I looked for a crystal among 14 crystals that contain zinc with an effective electron mass of 0.263 mₑ within 0.010 mₑ, calculating one candidate at a time with PBEsol in Quantum ESPRESSO. Earlier calculations already give the band gap of every candidate. They are listed below.

```
candidate          band gap (eV)
Zn2PI (R3m)                  0.8
ZnAlInSe4 (I-4)              1.4
ZnAl2SiN4 (Pm)               2.4
HfZn2SiO6 (R3)               3.5
Zn2AlGa2InO8 (Pm)            1.5
MgZn2BeS4 (R3m)              2.6
ZnCO3 (R-3c)                 3.7
ZnSnO3 (R32)                 1.1
MgZn2CdSi2O8 (C2)            2.6
Zn4CdTe5 (R3m)               0.9
ScZnInO4 (R3m)               1.8
MgZn2CdTe4 (Pm)              1.0
ZnBeS2 (I-42d)               3.0
MgZn4O5 (I-4)                1.1
```

Earlier results for crystals that contain zinc show that those with a larger band gap mostly have a larger effective electron mass. I used this to choose the candidates.

1. The search begins with MgZn2CdSi2O8, whose effective electron mass is 0.342 mₑ.
2. That is too high, so the next candidate has a smaller band gap: ZnAl2SiN4, at 2.4 eV. It gives 0.310 mₑ.
3. The linear estimate from the last two results is a band gap of about 2.1 eV. The closest remaining candidate is ScZnInO4, at 1.8 eV, giving 0.259 mₑ.

This is the crystal I was looking for, so the search ends here.